Using GFN1-xTB in tblite, I search for the biaxial strain in the (0001) plane that gives WMoSe2S2 (P3m1) a maximum zone-centre phonon frequency without LO shift of 429 cm⁻¹, with a tolerance of 1 cm⁻¹. Runs are possible at -2, -1, 0, +1 and +2 %, and at no settings outside this list.

Starting at 0 %, I get 419 cm⁻¹.

That is too low, and one run does not tell me which way to go, so I make a second run at -1 %. It gives 424 cm⁻¹.

A linear estimate from the last two runs puts the target near -2.0 %, so I run at -2 %, the closest setting available. It gives 429 cm⁻¹.

The search is complete after three runs, as the result falls within the tolerance.